Runs with PBE in GPAW 26.7.0 determine at which thickness of a hydrogen-capped film with (001) faces the band gap of Si2Ge (C2/c) equals 0.62 eV, within 0.02 eV. Only the settings 6.5, 9.7, 12.9 and 16.2 Å are available for runs.

The first run, at 6.5 Å, gives 1.12 eV. The first run uses a setting at the end of the available range and gives a value that is too high. Only settings on one side remain, so the next run uses 9.7 Å, which gives 0.83 eV. Since the last step did not go far enough, the next run lies beyond it, at 16.2 Å, and gives 0.63 eV. The run at 16.2 Å gives 0.63 eV, which meets the target of 0.62 eV. The search takes three runs.